Which of 12 sheets that contain bismuth has an ionisation energy of 5.693 eV, within 0.070 eV? To answer this, r2SCAN calculations in VASP were run for one candidate at a time. Structure relaxation had been done earlier with PBEsol.

The band gap of each candidate was known from earlier calculations and is listed below.

| candidate | band gap (eV) |
|---|---|
| Bi6Sb2Se11S | 1.0 |
| Bi2Te2Se | 1.2 |
| GaBiS3 | 1.6 |
| BiSb3Se6 | 0.8 |
| BiSb3Te6 | 1.0 |
| BiSbBr6 | 2.9 |
| Bi4Sb2Te3S6 | 0.9 |
| Bi2Se3 | 1.5 |
| BiSbI6 | 2.6 |
| BiSbCl6 | 3.2 |
| Bi2Sb2Te2SeS3 | 1.4 |
| Bi4Sb2Te9 | 1.0 |

Earlier results for sheets that contain bismuth showed that those with a larger band gap mostly had a higher ionisation energy. This trend guided the choice of candidates.

Candidate 1, BiSbCl6, gave an ionisation energy of 7.327 eV. Above target, so the search moved to a smaller band gap: Bi6Sb2Se11S (1.0 eV) gave 5.934 eV. Since the value exceeded the target, BiSb3Se6 was chosen for its smaller band gap of 0.8 eV. Its result was 5.630 eV. Target met by BiSb3Se6: 5.630 eV, after three runs.